# A target density among crystals of space group R3 that contain oxygen

One of 12 crystals of space group R3 that contain oxygen is to be found whose density is 5.780 g/cm³, to within 0.100 g/cm³. PBE calculations in Quantum ESPRESSO 7.5 treat one candidate at a time.

Already known for every candidate is its mean atomic mass:

```
candidate   mean atomic mass (u)
YGa2BiO6                    53.3
Al3GaO6                     24.7
ScGa2BiO6                   48.9
Sc3AlO6                     25.8
ScGa2InO6                   39.5
LaScAlBiO6                  51.6
LiTiSnSbO6                  39.1
TiAg2WO6                    54.3
Zn2GeSnO6                   41.8
CrAg6SiO8                   53.5
MgZnSn2O6                   42.3
LaGa2BiO6                   58.3
```

The choice uses a trend from earlier results for crystals of space group R3 that contain oxygen: where the mean atomic mass is higher, the density is mostly higher.

The first candidate is LiTiSnSbO6. Its density comes out as 5.333 g/cm³. Too low, so next a crystal with a higher mean atomic mass: MgZnSn2O6, at 42.3 u. It gives 5.946 g/cm³. A straight line through the last two results puts the target at a mean atomic mass of about 41.4 u. Of those left, Zn2GeSnO6 (41.8 u) is nearest and gives 6.248 g/cm³. Here the rule of thumb fails: Zn2GeSnO6 moved the result away from the target. Mean atomic mass is not the whole story. The search goes on. To lower the result, the next crystal has a lower mean atomic mass: ScGa2InO6, 39.5 u, giving 5.851 g/cm³. The search is over: this is the crystal sought. Total: four runs.